Finding the pressure that gives MgAlInO4 (R3m) the wanted lattice parameter c

The goal is to find the pressure at which the lattice parameter c for MgAlInO4 (R3m) comes to 25.188 Å, within 0.020 Å. I ran PET-OMat-S calculations in UPET 0.3.1 at several settings. The calculations can only be done at 0, 2, 4 and 6 GPa. Any answer has to come from that set.

At 0 GPa, the first calculation comes out at 25.390 Å. The value so far is too high. Since pressure usually shortens the lattice parameters, the next setting to try is 2 GPa, which gave 25.286 Å. The linear estimate from the last two runs is about 3.9 GPa. I used the nearest available setting, 4 GPa, and got 25.185 Å. That's within the tolerance, so the search is done.

All of the runs mentioned so far are collected here, oldest first:

```
pressure (GPa)   c (Å)
0               25.390
2               25.286
4               25.185
```